We look among 13 selenium-doped crystals for one whose gap between filled and empty levels is 2.334 eV, to within 0.100 eV. Each candidate is calculated separately with r2SCAN in the unnamed plane-wave code.

Earlier calculations give the distance to the site's neighbours for each candidate, as follows.

```
candidate      crystal structure                      defect  mean distance to neighbours (Å)
MgCd5S6                     P3m1  Se-doped, cell of 36 atoms                            2.633
Ga4Sb2AsP                     Pm  Se-doped, cell of 32 atoms                            2.589
Mg2GeO4                   spinel  Se-doped, cell of 56 atoms                            2.179
ZnO                     wurtzite  Se-doped, cell of 36 atoms                            2.253
K2BrClO6                     R3m  Se-doped, cell of 40 atoms                            1.663
Y3BiO3                      C2/m  Se-doped, cell of 28 atoms                            2.756
GeO2                    P4_2/mnm  Se-doped, cell of 48 atoms                            1.995
LaCuO2                      R-3m  Se-doped, cell of 32 atoms                            2.085
Mg2SiO4                   spinel  Se-doped, cell of 28 atoms                            2.126
ZnCd2Hg3Te3S3                 Cm  Se-doped, cell of 36 atoms                            2.444
AlIn2As3                    P3m1  Se-doped, cell of 48 atoms                            2.737
Si                          Cmcm  Se-doped, cell of 36 atoms                            2.544
CdSiP2                     I-42d  Se-doped, cell of 32 atoms                            2.511
```

Earlier results on selenium-doped crystals link the two properties. Where the distance to the site's neighbours is larger, the gap between filled and empty levels is mostly smaller, and this guides which candidate to try.

Se-doped LaCuO2 first. Its gap between filled and empty levels is 2.486 eV.

Too high. So next a crystal with a larger distance to the site's neighbours: Se-doped Mg2SiO4, whose distance to the site's neighbours is 2.126 Å. It gives 2.924 eV.

The rule of thumb fails for Se-doped Mg2SiO4: its result moves away from the target. The distance to the site's neighbours is not the whole story, and we keep going. Since that is too high, we pick a crystal with a larger distance to the site's neighbours, namely Se-doped ZnO at 2.253 Å. It gives 0.955 eV.

Join the last two results with a straight line and the target falls at a distance to the site's neighbours near 2.164 Å. We take Se-doped Mg2GeO4, with 2.179 Å, and get 2.396 eV.

This crystal meets the condition, and the search ends here.